A crystal with a set volume per atom among crystals that contain silver

Which of 11 crystals that contain silver has a volume per atom of 12.6 Å³, within 0.3 Å³? Volume per atom is calculated one candidate at a time with PET-OMat-S in UPET 0.3.1. Mean atomic mass is known for all candidates and listed here:

```json
[
  {"candidate": "CoCu4Ag (Cm)", "mean atomic mass (u)": 70},
  {"candidate": "In3NiAg (P3m1)", "mean atomic mass (u)": 102},
  {"candidate": "NiCuAgSn (Pmn2_1)", "mean atomic mass (u)": 87},
  {"candidate": "CuAgPdSn (Pmmm)", "mean atomic mass (u)": 99},
  {"candidate": "InAgAu2Sb (P3m1)", "mean atomic mass (u)": 148},
  {"candidate": "Ni3Ag2Sn2 (C2/m)", "mean atomic mass (u)": 90},
  {"candidate": "HfAg2PbO4 (P-6m2)", "mean atomic mass (u)": 83},
  {"candidate": "NiCu4AgSn2 (Pm)", "mean atomic mass (u)": 82},
  {"candidate": "AgAu (WC type)", "mean atomic mass (u)": 152},
  {"candidate": "Y3Ag4 (R-3)", "mean atomic mass (u)": 100},
  {"candidate": "Li2AgAu (Heusler)", "mean atomic mass (u)": 80}
]
```

For crystals that contain silver, earlier results link a higher mean atomic mass mostly to a larger volume per atom, which guides the next choice.

NiCu4AgSn2 first: 15.0 Å³. To bring the result down, CoCu4Ag was tried, having a lower mean atomic mass of 70 u. It gives 12.7 Å³. This is the crystal sought, found after two runs.